## Pressure as a control parameter for the Young's modulus of Cu (fcc)

This section describes a search for the pressure that brings the Young's modulus of Cu (fcc) to 178 GPa, with a tolerance of 1 GPa. All runs use PBEsol in VASP 6.6.1. Only the settings 0, 1.5, 3, 4.5 and 6 GPa are available for runs.

Starting at 0 GPa, the first result is 157 GPa. The first run was made at the extreme setting of the range, and the value obtained there was too low. Only settings on one side remain, so 1.5 GPa is run next. It gives 163 GPa. To continue the change that moved the value toward the target, the next run is placed at 4.5 GPa. The result is 173 GPa. From a linear estimate based on the last two results, the target is expected near 6.0 GPa. The closest setting that can be used is 6 GPa, where 179 GPa is obtained. This result is accepted as within the tolerance, and the search is concluded.